Among 10 crystals with the half-Heusler structure, which one reaches a minimum optical phonon frequency of 122.81 cm⁻¹, within 5.00 cm⁻¹? Calculations with SevenNet-l3i5 in SevenNet go through them one at a time. From previous calculations, the volume per atom of every candidate is known. The table lists them.

| candidate | volume per atom (Å³) |
|---|---|
| VCoSi | 13.473 |
| VFeSb | 16.154 |
| ThPtSn | 26.462 |
| BaMgGe | 33.083 |
| MnPtSb | 20.178 |
| ThPdSn | 26.259 |
| ScNiBi | 20.378 |
| MgNiBi | 20.567 |
| LiPtSi | 15.667 |
| PdPtSi | 15.687 |

Earlier results for crystals with the half-Heusler structure show that those with a larger volume per atom mostly have a lower minimum optical phonon frequency, which helps guide the choice. The first candidate is ScNiBi, with a minimum optical phonon frequency of 154.24 cm⁻¹. That is too high, so a crystal with a larger volume per atom is next: ThPdSn, whose volume per atom is 26.259 Å³. It gives 92.62 cm⁻¹. The result is below the target. Moving to a smaller volume per atom, we try MgNiBi (20.567 Å³), which gives 141.93 cm⁻¹. Result: no crystal found. The expected volume per atom is somewhere between 20.567 Å³ and 26.259 Å³, going by the data so far and the rule used to pick candidates. No untried candidate lies in that interval. For reference, the closest value came from MgNiBi: 141.93 cm⁻¹.